This entry tracks the search for the pressure that brings the volume per atom of Na2CuCl3 (P-3m1) to 17.11 Å³, within 0.30 Å³, using PET-MAD-S 1.6 calculations in UPET 0.3.1. Runs exist for 0, 3, 6 and 12 GPa and for no other settings.

Starting at 6 GPa, we get 17.59 Å³. The value so far is too high. Since pressure lowers the volume per atom, the next setting to try is 12 GPa, which gives 16.27 Å³. Between the neighbouring settings 6 GPa and 12 GPa the result passes the target of 17.11 Å³, but both miss it by more than the tolerance. So no setting fits. The closest one is 6 GPa, with 17.59 Å³, and a straight line between the two results crosses the target at about 8.2 GPa.